At what biaxial strain in the (001) plane is the in-plane stress of KNaLi2Se2 (P4mm) equal to 0.721 GPa, within 0.070 GPa? PBE calculations in Quantum ESPRESSO give the answer. The search is limited to -2, -1, +1 and +2 %, as runs at other settings are not possible.

First run: −1 %, result −0.400 GPa.

The current value is too low. It is known that more stretching needs more tensile stress. This points to +2 %, and the run there gives 0.693 GPa.

That result is close enough to 0.721 GPa. The search stops after two runs.